Calculations with PET-OMAD-S in UPET 0.3.1 are used to find the strain along [0001] under uniaxial stress for which Al4C3 (R-3m) attains a mean nearest-neighbour distance of 1.958 Å, to within 0.002 Å. The settings considered here are restricted to -2, -1, 0, +1 and +2 %.

Starting at +1 %, the calculation gives 1.974 Å. It is known that stretching a crystal usually moves its atoms apart. With the current value too high, the calculation was therefore repeated at -1 %, which yielded 1.959 Å. With this value, the target of 1.958 Å is met within the tolerance, so the search was ended after two runs.